**Choice of the strain along [010] under uniaxial stress for a wanted volume per atom in Zr3GeO8 (Immm)**

The volume per atom of Zr3GeO8 (Immm) is to be brought to 12.064 Å³, within 0.020 Å³. The required strain along [010] under uniaxial stress is found by runs with rigid-ion Morse, done in LAMMPS. The runs are limited to -2, -1, 0, +1 and +2 %.

At 0 %, a first value of 11.968 Å³ is obtained.
The present value is too low. The side to search is set by a known relation: stretching a crystal usually gives it more volume. Accordingly +1 % is used. It yields 12.051 Å³.
The target of 12.064 Å³ is therefore reached within the tolerance. The search stops here.